### Finding a crystal with a wanted formation energy among crystals of space group R3 that contain sulfur

Goal of this workflow: among 10 crystals of space group R3 that contain sulfur, find one whose formation energy is within 0.020 eV/atom of -1.123 eV/atom. The candidates are calculated one at a time in SIESTA at the PBE level. For reference, the candidates and their volumes per atom from earlier calculations are:

\begin{tabular}{lr}
\hline
candidate & volume per atom (Å³) \\
\hline
Mg2TiGeS6 & 20.0 \\
LuAl2GaS6 & 19.7 \\
TiCdSb2S6 & 23.4 \\
LiTi2SbS6 & 20.4 \\
KLiTa2S6 & 21.6 \\
MgTiSb2S6 & 22.7 \\
ScAl2GaS6 & 19.0 \\
TiZnSb2S6 & 22.3 \\
Li2TaNbS6 & 19.6 \\
CaTiSb2S6 & 24.2 \\
\hline
\end{tabular}

For crystals of space group R3 that contain sulfur, earlier calculations suggest that volume per atom and formation energy tend to rise together. The choice of the next candidate follows this trend.

We start with TiZnSb2S6, which gives -0.709 eV/atom. Above target. Going to a smaller volume per atom, we calculate ScAl2GaS6 (19.0 Å³) and get -1.240 eV/atom. A straight line through the last two results puts the target at a volume per atom of about 19.7 Å³. Of the candidates left, LuAl2GaS6 comes nearest with 19.7 Å³, and it gives -1.239 eV/atom. We need to go up, so we try LiTi2SbS6, whose volume per atom of 20.4 Å³ is larger. The calculation gives -1.131 eV/atom. Since the value is within the tolerance, this is the crystal the search was meant to find.